Searching point defects in crystals that contain silicon for a wanted value of substitution energy

The target was a substitution energy of 1.6 eV, with a tolerance of 0.2 eV, and the candidates were 11 point defects in crystals that contain silicon. Each run used HSE06 in the unnamed code and covered a single candidate.

From earlier calculations, the change in volume per atom was available for all candidates, as shown here.

| candidate | crystal structure | defect | change in volume (%) |
|---|---|---|---|
| Nb5Si3 | P6_3/mcm | Ga-doped, cell of 32 atoms | 0.5 |
| BaSi2 | P6/mmm | K-doped, cell of 36 atoms | -0.4 |
| Hg2SiGeP4 | I-4 | C-doped, cell of 40 atoms | -2.4 |
| Hf2Ni2Si3 | Cmcm | Ge-doped, cell of 28 atoms | 0.6 |
| BeSiN2 | Pna2_1 | S-doped, cell of 64 atoms | 2.0 |
| Ti5Si3 | P6_3/mcm | Hf-doped, cell of 48 atoms | 1.0 |
| Ti10Si3Ge3 | P-62m | Ga-doped, cell of 32 atoms | 0.6 |
| Ta2Si | I4/mcm | Pb-doped, cell of 24 atoms | 1.5 |
| ZnSiN2 | Pna2_1 | Sn-doped, cell of 32 atoms | 3.5 |
| AlCo2Si2 | P-3m1 | In-doped, cell of 45 atoms | 1.6 |
| ZnAg2SiO4 | Pc | Au-doped, cell of 32 atoms | 1.9 |

Among point defects in crystals that contain silicon, earlier results showed that the substitution energy was mostly higher where the change in volume per atom was larger. The search followed this trend. A first run was made for S-doped BeSiN2, giving 5.5 eV. The last value exceeded the target, so K-doped BaSi2, with its smaller change in volume per atom of -0.4 %, was calculated next, giving 1.6 eV. With the value inside the tolerance around the target of 1.6 eV, this crystal was the answer, found after two runs.